Biaxial strain in the (001) plane needed for a given minimum direct gap in AgAuF4 (I4/mcm)

This entry records a search for the biaxial strain in the (001) plane at which AgAuF4 (I4/mcm) attains a minimum direct gap of 0.958 eV to within 0.005 eV, using PBEsol+D3(BJ) in VASP. All structures were first relaxed with r2SCAN, and the properties were then calculated on those geometries. Calculations for this entry are available only at -2, -1, 0, +1 and +2 %.

The opening run is made at 0 % and comes out at 0.934 eV.

The value is too low so far, and with a single data point the direction is not yet known. The second run, at -2 %, comes out at 0.897 eV.

A linear estimate from the last two results puts the target near +1.3 %, so the next run is at +1 %, the closest setting available, and gives 0.959 eV.

The result lies within the allowed deviation from the target, so the search ends after three runs.